Finding a crystal with a wanted transverse speed of sound among crystals that contain caesium

Target: a transverse speed of sound of 2.063 km/s, within 0.030 km/s, among 11 crystals that contain caesium. Candidates are computed one by one using PET-MAD-S 1.6+D3(BJ) in UPET 0.3.1.

Below are the volumes per atom of the candidates, as found in earlier calculations.

```
candidate	volume per atom (Å³)
Cs3Rb2Ca2As3 (Imm2)	37.24
CsSnCl3 (cubic perovskite)	33.94
CsRbTiF6 (P3m1)	16.87
CsRbSnF6 (P3m1)	17.70
Cs2HgTe2 (Pbam)	47.49
CsSnI3 (cubic perovskite)	47.00
CsHgSb (P6_3/mmc)	39.71
CsRb4Ca2As3 (I4/mmm)	35.80
CsSnBr3 (cubic perovskite)	38.78
Cs2SnF6 (Fm-3m)	20.82
CsRbSnCl6 (F-43m)	29.30
```

Among crystals that contain caesium, a larger volume per atom has mostly gone with a lower transverse speed of sound in earlier results. The choice follows this.

First up is CsRb4Ca2As3: 1.996 km/s.

Since the value is too low, we pick CsSnCl3 with its smaller volume per atom (33.94 Å³) and obtain 1.726 km/s.

With CsSnCl3, the value went the wrong way, which shows that the volume per atom is not the only factor. We go on. Since the value is too low, we pick Cs2SnF6 with its smaller volume per atom (20.82 Å³) and obtain 2.059 km/s.

The target, 2.063 km/s, is met within tolerance, so the search ends with this crystal after three runs.